The aim was a strain normal to the plane of 0.35 % for CeDyFe2Si2 (P4mm), with a tolerance of 0.07 %, reached by varying the biaxial strain in the (001) plane. All runs were done in VASP 6.6.1 at the PBEsol level. Runs were available for -1, -0.5, +0.5 and +1 %, and only for these.

The run at +1 % came first and yielded -0.70 %. The value so far was too low. Because a crystal that is stretched in a plane usually gets thinner across it, the next run used -0.5 %, which gave 0.38 %. Since this met the target within the tolerance, the search was complete after two runs. An interpolation between the runs placed exactly 0.35 % near -0.458 %.